The question was at which pressure the lattice parameter c of Ce3ZrO8 (C2/m) comes to 6.410 Å, within 0.010 Å. I answered it by calculations with SevenNet-l3i5 in SevenNet. The calculations can only be carried out at 0, 5, 10 and 20 GPa, so the answer is limited to these settings.

A first run at 0 GPa gave a value of 6.596 Å. It is known that pressure usually shortens the lattice parameters. As the value was too high, the next run used 10 GPa, and the result was 6.491 Å. The last two runs, joined by a straight line, suggest about 17.7 GPa. At 20 GPa, the nearest setting available, the result was 6.405 Å. As this is within the tolerance, no further runs were needed. The search took three runs in total.